The following question is considered: which of 10 crystals of space group Imm2 has a degree of spin polarisation near the Fermi level of 64.67 %, within 3.00 %? The degree of spin polarisation near the Fermi level is obtained with WC in FLEUR, one candidate after another. The structures used here had previously been relaxed with PBEsol. The mean atomic mass of each candidate is already known and is listed in the table below.

| candidate | mean atomic mass (u) |
|---|---|
| TaCo2Ru2W | 114 |
| FeCoPd | 74 |
| CoNiCu2 | 61 |
| AlCo2Cu2 | 54 |
| TaCo2Ru2Mo | 99 |
| FeCoPt | 103 |
| FeNiPd | 74 |
| FeNiPt | 103 |
| Co3Pd | 71 |
| Ni3Pd | 71 |

In earlier results for crystals of space group Imm2, the degree of spin polarisation near the Fermi level mostly falls as the mean atomic mass rises, a higher mean atomic mass going with a lower degree of spin polarisation near the Fermi level. This trend guides the selection. A value of 1.55 % results for TaCo2Ru2Mo, the first candidate. This result is too low, so a crystal with a lower mean atomic mass is taken next: CoNiCu2, with a mean atomic mass of 61 u. It gives 65.98 %. This crystal is therefore the one that was sought, and the search ends.